At which biaxial strain in the (001) plane does the in-plane stress of BaAl4 (I4/mmm) reach -1.636 GPa, within 0.200 GPa? This is determined by calculations with PBEsol+D3 in GPAW. No settings other than -1.5, -0.75, +0.75 and +1.5 % were considered in the calculations.

The value obtained in the first run, at -0.75 %, is -0.780 GPa. The next run used -1.5 %, which gave -1.601 GPa. This setting was chosen on the side indicated by physics, since more stretching needs more tensile stress and the preceding value was too high. The deviation from the target is within the tolerance. The search was therefore closed.